Identifying a crystal with a target electronic permittivity among crystals of three elements

The task was to identify which of 12 crystals of three elements has an electronic permittivity of 8.449 within 0.200. The electronic permittivity was computed successively for individual candidates with PBEsol in VASP 6.6.1. For each candidate, the minimum direct gap is already available from earlier calculations and is given in the table below.

```
candidate	structure	minimum direct gap (eV)
Cs3I2Br	I4/mmm	3.86
Al4AsP3	Amm2	1.31
In4SeS3	Pm	1.34
LuAl3N4	P3m1	2.87
Zn3BeSe4	P3m1	1.67
ScAsO4	I4_1/amd	3.64
Ga2Si2O7	C2/m	3.65
Al2CdTe4	P-42m	1.52
NaLiH2	P4/mmm	3.76
LaScO3	P-3m1	2.91
Ag3Cl2F	I4/mmm	1.98
Cs2ClF	P4/mbm	4.77
```

Among crystals of three elements, a larger minimum direct gap has mostly been found together with a lower electronic permittivity in earlier results, and the selection of candidates was guided accordingly.

For NaLiH2, the first candidate, the calculation yields 3.642. As the result falls short of the target, we turned to a crystal with a smaller minimum direct gap, namely Al2CdTe4 (1.52 eV), which yields 8.475. Thus Al2CdTe4, with a result of 8.475, fulfils the target of 8.449.